Selecting among crystals that contain barium by bulk modulus

To find which of 12 crystals that contain barium reaches a bulk modulus of 148 GPa within 4 GPa, the candidates are calculated one after another with MACE 0.3.16 at the MACE-MPA-0 level. The mean nearest-neighbour distance of each candidate is known from earlier calculations and is listed in the following table.

```
candidate     structure  mean nearest-neighbour distance (Å)
BaAgBi         P6_3/mmc                                 3.17
BaZr2SnO6          Cmcm                                 2.22
Ba2ZrHfO6         Fm-3m                                 2.28
Ba2Hf2S3O3         Fmmm                                 2.43
BaZrAl4Si3Ge         Pm                                 2.57
BaSrTiSnO6        F-43m                                 2.17
Ba3ZrSn2O9         Cmmm                                 2.26
BaSrCuTeO2         P4mm                                 2.51
BaTi2SnO6         Fm-3m                                 2.16
Ba4NbInO8          C2/m                                 2.25
Ba2TaOsO6        P4/mmm                                 2.19
Ba2ZrTaO6         Fm-3m                                 2.24
```

For crystals that contain barium, earlier results show that the mean nearest-neighbour distance and the bulk modulus mostly move in opposite directions, with a larger mean nearest-neighbour distance usually coinciding with a lower bulk modulus, and the search made use of this.

Calculated first, BaAgBi has a bulk modulus of 29 GPa.

As the result falls short of the target, the search turns to a crystal with a smaller mean nearest-neighbour distance, namely BaSrCuTeO2 (2.51 Å), and obtains 59 GPa.

The value lies below the target, which points to a candidate whose mean nearest-neighbour distance is smaller. For BaTi2SnO6, with 2.16 Å, the result is 176 GPa.

On a linear estimate from the two latest results, the target corresponds to a mean nearest-neighbour distance of roughly 2.24 Å, so Ba2ZrTaO6 (2.24 Å), the closest of those left, is calculated next and yields 147 GPa.

As this result meets the target within the tolerance, this crystal is the one being looked for, and the search was complete after four runs.